**The minimum optical phonon frequency of crystals of space group Pa-3: selection of a crystal with the wanted value**

Among 10 crystals of space group Pa-3, one with a minimum optical phonon frequency of 140 cm⁻¹ within 5 cm⁻¹ is searched for. Each candidate is calculated in turn with r2SCAN using VASP. The table below lists the volume per atom of every candidate, as obtained in earlier calculations.

```
candidate  volume per atom (Å³)
GaSb2                    26.506
GeO2                      8.656
PdAs2                    18.264
NiAs2                    15.814
FeS2                     13.143
PtAs2                    18.080
PdSb2                    23.134
PtSb2                    22.897
CdO2                     12.625
OsS2                     14.986
```

The choice is guided by a trend seen in earlier results for crystals of space group Pa-3: as the volume per atom rises, the minimum optical phonon frequency mostly falls.

First, FeS2 is calculated. Its minimum optical phonon frequency is 219 cm⁻¹. This is too high, so a crystal with a larger volume per atom is taken next: PdAs2, with 18.264 Å³. It gives 99 cm⁻¹. A straight line through the last two results puts the target at a volume per atom of about 16.514 Å³. NiAs2 comes nearest among those left (15.814 Å³) and gives 109 cm⁻¹. Since the value is too low, OsS2 is calculated next for its smaller volume per atom of 14.986 Å³. The result is 141 cm⁻¹. This crystal is therefore the one that was sought, and the search ends.